# Tuning the volume per atom of SiGeC (Ima2) by pressure

I want to find the pressure at which SiGeC (Ima2) has a volume per atom of 12.6 Å³, within 0.1 Å³. For this, I run PBEsol calculations in SIESTA. My calculations are restricted to the settings 0, 3, 6 and 9 GPa, so I cannot evaluate any value in between.

My first calculation is at 6 GPa, with a result of 12.9 Å³.

The result so far is too high. Since pressure lowers the volume per atom, I move to 9 GPa, which gives 12.6 Å³. With this the target is met, and I close the search after two runs.